## Screening of crystals of space group Pm that contain germanium for a target Debye temperature

The aim of this search is to identify, among 11 crystals of space group Pm that contain germanium, one whose Debye temperature equals 323 K to within 6 K. Each candidate was calculated individually with SevenNet 0.13.0 at the SevenNet-0 level. The mean nearest-neighbour distance of each candidate, as known from earlier calculations, is listed in the table below.

| candidate | mean nearest-neighbour distance (Å) |
|---|---|
| Co5Ni3Si3Ge5 | 2.3380 |
| CoPtSiGe | 2.3451 |
| PtIrSiGe | 2.4560 |
| Ni3IrSi3Ge | 2.3498 |
| NiPtSiGe | 2.3933 |
| Pd3IrSi3Ge | 2.4556 |
| Pt3IrSi3Ge | 2.4457 |
| CoNi7Si4Ge4 | 2.3272 |
| Ti2PdRuGe4 | 2.5799 |
| Ni2PdIrGe4 | 2.4120 |
| Si2GeSn3N8 | 1.8549 |

Earlier results for crystals of space group Pm that contain germanium show that those with a larger mean nearest-neighbour distance mostly have a lower Debye temperature, and this trend was used to guide the choice of candidates. The first calculation, for Ti2PdRuGe4, yields a Debye temperature of 277 K. This is too low, so a crystal with a smaller mean nearest-neighbour distance was chosen next: Pd3IrSi3Ge, with a mean nearest-neighbour distance of 2.4556 Å. It gives 221 K. The calculation for Pd3IrSi3Ge runs counter to the rule of thumb, indicating that factors other than the mean nearest-neighbour distance also play a role. As the result falls short of the target, we turned to CoNi7Si4Ge4, whose mean nearest-neighbour distance is smaller (2.3272 Å). The calculated value is 324 K. The search thus ends with this crystal, whose value agrees with the target of 323 K within the tolerance.